# Finding the share of Sn replaced by Ge that gives MgZnSn2O6 (R3) a chosen volume per atom

Which share of Sn replaced by Ge gives MgZnSn2O6 (R3) a volume per atom of 11.84 Å³, within 0.08 Å³? We answer this with MACE-MPA-0 calculations in MACE. The answer has to come from a fixed set of settings, because runs are possible only at 0, 25, 50, 75 and 100 %.

We start with 100 % and obtain 10.21 Å³. Our first choice is the setting at one end of the range, and the result is too low. Only one side is left to search. We continue with 75 %, which gives 10.61 Å³. The last step goes the right way but not far enough, so we move on to 50 %. It gives 10.97 Å³. We are moving toward the target, but too slowly. A run further on, at 25 %, gives 11.40 Å³. The value approaches the target but does not reach it. At 0 %, further along, we get 11.79 Å³. This is within the tolerance, so the search stops here.

All runs from the steps above appear below, listed in the order we made them.

```
share replaced (%),volume per atom (Å³)
100,10.21
75,10.61
50,10.97
25,11.40
0,11.79
```